## Matching a desired effective electron mass within a set of crystals of space group R3m

The task is to pick, from 11 crystals of space group R3m, a crystal with an effective electron mass of 0.358 mₑ within 0.020 mₑ. We calculate the effective electron mass with LDA in VASP 6.6.1, one candidate at a time. Before these calculations, all structures were relaxed with PBE. The following table gives the band gap of the candidates, as found in earlier calculations.

| candidate | band gap (eV) |
|---|---|
| MgAlInO4 | 2.38 |
| TiSnPb2O6 | 2.43 |
| Al2AsP | 1.30 |
| Sc3AlGaN5 | 0.62 |
| Al3Ga2AsP4 | 1.12 |
| ZnPbSeS | 1.00 |
| AlGa2In2P5 | 0.71 |
| ScGaAs2 | 0.59 |
| LiGaAsI | 0.56 |
| Sc3AlInN5 | 0.80 |
| MgPbSeS | 1.62 |

Earlier results for crystals of space group R3m show that those with a larger band gap mostly have a larger effective electron mass. This guides the choice of the next candidate.

1. Starting with AlGa2In2P5, we obtain 0.079 mₑ.
2. That falls short, so a crystal with a larger band gap is next. For MgPbSeS, with a band gap of 1.62 eV, we find 0.365 mₑ.

This is the crystal we wanted, and the search ended after two runs.